**Adjusting the pressure to obtain a chosen volume per atom for MgZnO2 (P-6m2)**

The aim is to find the pressure at which the volume per atom of MgZnO2 (P-6m2) reaches 10.88 Å³, within 0.02 Å³. Calculations with LDA in CP2K are used to answer this. Runs can be performed at 0, 1.5, 3 and 4.5 GPa, and at no settings in between.

The search begins at 0 GPa, with a result of 11.00 Å³. At this point the result is too high. It is known that pressure lowers the volume per atom. This points the search toward 1.5 GPa, where the value is 10.89 Å³. This meets the target of 10.88 Å³ within the tolerance, so the search stops after two runs.